The aim is to find, among 14 crystals that contain carbon, one with a density of 4.8 g/cm³, within 0.4 g/cm³. Candidates are calculated one by one with PBEsol in GPAW 26.7.0. The table lists the known mean atomic mass of each candidate.

| candidate | structure | mean atomic mass (u) |
|---|---|---|
| VWC | I-4m2 | 82 |
| HfTi4NbC6 | P3m1 | 45 |
| Fe3RuC4 | R3 | 40 |
| SiCO4 | Cc | 17 |
| Ti2CO6 | C222 | 23 |
| Hf2VC3 | P2_1/m | 74 |
| GaB12C2 | R-3m | 15 |
| NbC | P6_3mc | 52 |
| WC2 | P6_222 | 69 |
| CsRb3CuIrC4 | P3m1 | 69 |
| HfSiC2 | P6_3mc | 58 |
| HfSi4C5 | I-4m2 | 35 |
| Ti2TaC3 | P-6m2 | 52 |
| Si3Ge4C | P3m1 | 48 |

The choice draws on earlier results for crystals that contain carbon: there, a higher mean atomic mass usually comes with a higher density.

Candidate one is GaB12C2, at 3.2 g/cm³.

A higher mean atomic mass should raise the result, so Ti2CO6 (23 u) follows and gives 2.5 g/cm³.

The result for Ti2CO6 moved away from the target, against the rule of thumb, so the mean atomic mass is not all that counts. The search goes on. Since the result lies below the target, Fe3RuC4 comes next, with a higher mean atomic mass of 40 u. Its value is 7.5 g/cm³.

Drawing a straight line through the two latest points gives a mean atomic mass near 31 u, so HfSi4C5 (35 u) is next. It gives 5.1 g/cm³.

With this result, the crystal sought is found after four runs.